Adjustment of share of Se replaced by Te to reach the required lattice parameter a of GaIn5Se6 (single layer)

Objective: find the share of Se replaced by Te at which the lattice parameter a of GaIn5Se6 (single layer) reaches 4.25 Å, within 0.01 Å. Method: PBEsol calculations in VASP. The accessible settings are limited to 0, 33.3, 66.7, 83.3 and 100 %.

Run 1 at 66.7 %: 4.16 Å. Since the result falls short of the target and a single point gives no direction, a probe at 100 % follows. It returns 4.25 Å. This is within tolerance of the target, and the search ends.